The task is to find the biaxial strain in the (001) plane at which RuO2 (rutile) has a basal-plane product of resistivity and mean free path of 11.0 ×10⁻¹⁶ Ω m², to within 0.1 ×10⁻¹⁶ Ω m². I use PBEsol in the unnamed code for the runs. Only the following settings can be used for a run: 0, +1, +2 and +3 %.

At 0 %, the first calculation yields 11.9 ×10⁻¹⁶ Ω m². Because the first run, at the end of the range, gave a value that was too high, I could only move in one direction. I chose +2 % and obtained 11.5 ×10⁻¹⁶ Ω m². Moving the same way again, I run at +3 %, since the last step did not go far enough. The result is 11.0 ×10⁻¹⁶ Ω m². With that, the target is met and no further runs are needed.